**Adjustment of pressure to reach the required lattice parameter a of TaAlGe2O6 (Fm-3m)**

This memo records a search for the pressure at which TaAlGe2O6 (Fm-3m) has a lattice parameter a of 7.5624 Å, within 0.0040 Å, using PBEsol in Quantum ESPRESSO 7.5. Runs are available only at the following settings: 0, 2.5, 5 and 7.5 GPa.

The first run, at 0 GPa, gives 7.6537 Å.

Pressure usually shortens the lattice parameters. With the value too high, this points to 5 GPa as the next setting. Result: 7.5929 Å.

By a linear estimate, the target lies at about 7.5 GPa. Running at the nearest available setting, 7.5 GPa, gives 7.5648 Å.

This meets the target. Final setting: 7.5 GPa. Final value: 7.5648 Å. Runs used: three runs.